At which share of P replaced by Sb does the volume per atom of AsP (R3m) reach 25.01 Å³, within 0.30 Å³? This is answered with PBEsol calculations in VASP. Calculations can be carried out only at the following settings: 0, 25, 50, 75 and 100 %.

Starting at 75 %, the result is 23.90 Å³. Too low so far. With only one run the direction is unknown, so 25 % is tried next and gives 20.80 Å³. Drawing a straight line through the last two results points to about 93 %. At 100 %, the nearest setting available, the result is 24.95 Å³. The search is complete, since this value is within the tolerance.